# Finding the strain along [001] under uniaxial stress that gives Si3GeO8 (Pmmm) a target band gap

For Si3GeO8 (Pmmm), I want the strain along [001] under uniaxial stress that puts the band gap at 4.03 eV, within 0.01 eV. The runs use RPBE in ABINIT 10.8.3. All structures come from an earlier relaxation with PBEsol. I could only run the calculations at -1.5, -1, -0.5 and 0 %.

I start at -1.5 %, which gives 4.12 eV.

At the extreme setting used first, the computed value is too high. The remaining settings lie on a single side, and -1 % is taken next. It gives 4.08 eV.

From a straight line through the last two points, the target should lie at about -0.38 %. The closest setting I can use is -0.5 %, and it gives 4.03 eV.

That is close enough to the target of 4.03 eV, and the search ends here.